At which share of Bi replaced by Y does the mean nearest-neighbour distance of Bi2SeO2 (I4/mmm) come to 2.416 Å, within 0.002 Å? Calculations with SG4 in VASP 6.6.1 answer this. Runs are available only at the following settings: 0, 25, 50, 75 and 100 %.

The first run, at 25 %, gives 2.451 Å.

That is too high. One run does not show which way to go, so a second run follows at 75 %. It gives 2.416 Å.

This is close enough to 2.416 Å, so no further runs are needed.